### Finding a crystal with a target product of resistivity and mean free path among crystals of space group P6_3/mmc

This search asks which of 10 crystals of space group P6_3/mmc reaches a product of resistivity and mean free path of 13.8 ×10⁻¹⁶ Ω m², with a tolerance of 0.4 ×10⁻¹⁶ Ω m². The calculations use PBEsol in the unnamed plane-wave code and treat the candidates one by one.

For each candidate we also know the volume per atom from previous calculations. These values are collected in the following table.

| candidate | volume per atom (Å³) |
|---|---|
| Pt | 15.1 |
| Sc2In | 22.3 |
| SrPtAs | 23.1 |
| LaIn2 | 27.1 |
| Au | 17.0 |
| Ti2In | 17.9 |
| Ti2S | 15.5 |
| Cu | 11.3 |
| CdCuSi | 16.4 |
| Sc2Ge | 19.0 |

To choose among the candidates, we rely on earlier results for crystals of space group P6_3/mmc. In those, a larger volume per atom has mostly been accompanied by a larger product of resistivity and mean free path.

1. For SrPtAs, the first candidate, the result is 14.7 ×10⁻¹⁶ Ω m².
2. The result is too high. Following our rule, we turn to Sc2In, which has a smaller volume per atom of 22.3 Å³, and obtain 14.0 ×10⁻¹⁶ Ω m².

Since this result falls within the tolerance, we have found the crystal that matches 13.8 ×10⁻¹⁶ Ω m², after two runs.